### Selection by minimum direct gap within crystals that contain lead

The task is to identify, among 9 crystals that contain lead, one with a minimum direct gap of 0.87 eV within 0.04 eV. Calculations with PBE in CP2K are carried out for one candidate at a time. Earlier calculations give the following values of the volume per atom for the candidates.

\begin{tabular}{lrr}
\hline
candidate & structure & volume per atom (Å³) \\
\hline
CdPbSe2 & R3m & 35.1 \\
SnPb2S4 & Ama2 & 28.1 \\
Si2GePbO8 & P3 & 18.8 \\
SrZr3Pb2O9 & Amm2 & 15.0 \\
Cd2PbSe2S & P-3m1 & 24.8 \\
SnPbTe2 & Pmm2 & 34.9 \\
ZrPbSe3 & P4mm & 31.8 \\
ZnCd3PbTe4Se & C222 & 36.1 \\
Cs2Pb2I3Br3 & Pmmm & 48.7 \\
\hline
\end{tabular}

For crystals that contain lead, a larger volume per atom has mostly been accompanied by a smaller minimum direct gap in earlier results. This relation is used to direct the search. The search started from ZnCd3PbTe4Se, for which the calculated minimum direct gap is 0.69 eV. Since the value falls short of the target, the next candidate was chosen with a smaller volume per atom. This is SnPbTe2, at 34.9 Å³, and the result was 0.23 eV. For SnPbTe2, the rule of thumb did not hold: the result moved away from the target. Evidently more than the volume per atom is involved, and the search proceeds. Because the result is too low, a candidate with a smaller volume per atom followed, namely Cd2PbSe2S with 24.8 Å³. The calculated value is 0.86 eV. This crystal meets the requirement, and the search is accordingly closed.